For BN (wurtzite), the question is which strain along [0001] under uniaxial stress yields a volume per atom of 6.03 Å³, within 0.01 Å³. The answer is sought through PBEsol calculations performed with the unnamed code. Calculations are available only at the following settings: 0, +1, +2 and +3 %.

Starting at 0 %, the value obtained is 5.88 Å³.
At this stage the result is too low. It is known that stretching a crystal usually gives it more volume. The search therefore moves to +1 %, where the value is 5.93 Å³.
The straight line through the previous two results meets the target at about +3.0 %. Taking the nearest available setting, +3 %, the value obtained is 6.03 Å³.
The value is sufficiently close to the target of 6.03 Å³, and the search is complete after three runs.

The complete record of runs, in the order in which they were made, is as follows.

```
strain (%),volume per atom (Å³)
0,5.88
1,5.93
3,6.03
```